The aim is to find the biaxial strain in the (0001) plane at which the band gap of WMoTe2Se2 (P3m1) reaches 0.37 eV, within 0.02 eV. Calculations with rVV10 in VASP 6.6.1 answer this. Runs were possible only at the settings 0, +0.75, +1.5 and +2.25 %.

At 0 %, the calculation yields 0.49 eV. Since the first setting lies at one end of the range, a result that is too high leaves only one side open. The search moves to +1.5 %. This run gives 0.27 eV. The last two runs suggest, on a straight line, a setting of about +0.82 %. The closest available choice is +0.75 %, which gives 0.37 eV. The result falls within the tolerance. In total, the search took three runs.